The goal here is to find, among 12 point defects in crystals that contain selenium, a crystal with a change in volume per atom of 0.788 %, within 0.100 %. Each candidate is calculated separately with rev-vdW-DF2 in Quantum ESPRESSO. The distance to the site's neighbours of each candidate is known from earlier calculations and is listed below.

| candidate | crystal structure | defect | mean distance to neighbours (Å) |
|---|---|---|---|
| Sb2Te2Se | R3m | Pb-doped, cell of 35 atoms | 3.1376 |
| NbWSe3S | P3m1 | 16.7% As | 2.5704 |
| W2Te3Se | P3m1 | 12.5% Ta | 2.6857 |
| Pt3Se5S | Cm | As-doped, cell of 27 atoms | 2.5356 |
| WMoTeSe3 | P3m1 | 5.56% I | 2.7819 |
| Mo4Te3SeS4 | P3m1 | Sb-doped, cell of 36 atoms | 2.7682 |
| GeSnSe2 | Pmn2_1 | 25% Bi | 2.8836 |
| PbSe | rock salt | 6.25% I | 3.2793 |
| WSeO | P-6m2 | 12.5% Nb | 2.1621 |
| GeSnSeS | Pmn2_1 | 25% Sb | 2.9416 |
| W4Te7Se | Pm | Mo-doped, cell of 24 atoms | 2.6894 |
| TiPbSe2S2 | P3m1 | Sb-doped, cell of 24 atoms | 2.6309 |

We can narrow the search with a trend seen in earlier results for point defects in crystals that contain selenium: those with a larger distance to the site's neighbours mostly also have a larger change in volume per atom.

For Mo-doped W4Te7Se, the first candidate, the calculated change in volume per atom is -0.035 %.

The value falls short of the target, so we go to a larger distance to the site's neighbours. For WMoTeSe3 with 5.56% I (distance to the site's neighbours 2.7819 Å), the result is 0.829 %.

This crystal is the one we were looking for, so the search ends after two runs.